## Which biaxial strain in its plane gives TaS2 (single layer) the wanted density of states near the Fermi level

The goal is the biaxial strain in its plane that brings the density of states near the Fermi level of TaS2 (single layer) to 0.88 states/eV per atom, with a tolerance of 0.01 states/eV per atom. The runs use PBE in SIESTA. Our setup supports runs at 0, +1, +2 and +4 % only.

Starting at 0 %, the calculation gives 0.77 states/eV per atom. Because the first run already sits at an extreme setting and its value is too low, the search can only move in one direction. The next run takes +2 % and yields 0.82 states/eV per atom. From a linear estimate on the last two points, the target lies at about +4.4 %. The run at the nearest setting, +4 %, gives 0.87 states/eV per atom. This value falls within the tolerance, and the search concludes.